### Locating the biaxial strain in the (001) plane at which TiO2 (I4_1/amd) reaches a target strain normal to the plane

Using PBEsol in VASP, we look for the biaxial strain in the (001) plane at which the strain normal to the plane of TiO2 (I4_1/amd) equals -1.29 % to within 0.20 %. Only the settings -1.6, -0.8, +0.8 and +1.6 % can be computed, and the search is restricted to these values.

The search begins at -0.8 %, with a result of 1.28 %.

The result so far is too high, and a crystal that is stretched in a plane usually gets thinner across it. On that basis the search continues with +0.8 %, which returns -1.19 %.

That is close enough to the target of -1.29 %, and the search stops after two runs.